Search among crystals of space group Cm that contain nitrogen for a target bulk modulus

I looked among 12 crystals of space group Cm that contain nitrogen for a bulk modulus of 79.2 GPa, within 7.0 GPa. The bulk modulus was calculated for one candidate after another, with PET-OMat-S in UPET 0.3.1. For each candidate, the formation energy is already known from earlier calculations. I collect these values in the following table.

```
candidate     formation energy (eV/atom)
Al5InAs2N4                         -0.56
Y3Sc4N7                            -1.83
In4SbPN2                            0.19
Al3Ga2As3N2                        -0.42
Ta5NbN6                            -1.17
ZrHf2TiN4                          -1.79
ScAl3In2N6                         -0.92
Zr5Hf2CN6                          -1.72
YSc2In3N6                          -0.79
HfTiPb2N4                          -0.70
Zr3Hf2MoN6                         -1.52
ScAlGa2In2N6                       -0.63
```

I relied on a trend seen in earlier results for crystals of space group Cm that contain nitrogen: where the formation energy is higher, the bulk modulus mostly falls.

For the first candidate, Zr5Hf2CN6, the bulk modulus is 236.2 GPa. Too high, so I looked for a higher formation energy and took Al3Ga2As3N2 (-0.42 eV/atom). The result is 85.9 GPa. I therefore take this crystal as the answer to the search, after two runs in total.